## Looking through crystals that contain silver for a crystal of the right Young's modulus

The task is to pick, from 12 crystals that contain silver, a crystal whose Young's modulus is 160.80 GPa, within 3.00 GPa. The Young's modulus is computed with PBEsol in VASP, one candidate after another.

The table below lists the formation energy of each candidate, as known from earlier calculations.

```
candidate,structure,formation energy (eV/atom)
NaAg2IBr2,P3m1,-0.7396
Mg2AgPt,P4/mmm,-0.5333
Ag3Sb,Cu3Au type,0.0124
Al2CuAgSe4,I-4,-0.5820
Ag5I2Cl3,Immm,-0.3623
AgPd2Bi,Heusler,-0.1993
RbAg3Br4,Pm-3m,-0.5994
MgAgPdSn,F-43m,-0.4222
TlAgSe2,I-42d,-0.1493
BeAg2PbS4,I-42m,-0.3069
In3Ni2Ag,Cmmm,-0.1338
Co2AgW,P4/mmm,0.4272
```

In crystals that contain silver, the formation energy and Young's modulus have tended to move together in earlier results: a higher formation energy mostly means a higher Young's modulus. That guides the search.

Starting with NaAg2IBr2, the calculated Young's modulus is 27.96 GPa.

That is too low, so the next candidate should have a higher formation energy: Co2AgW, with 0.4272 eV/atom. It gives 159.21 GPa.

So this is the one, and the search ends after two runs.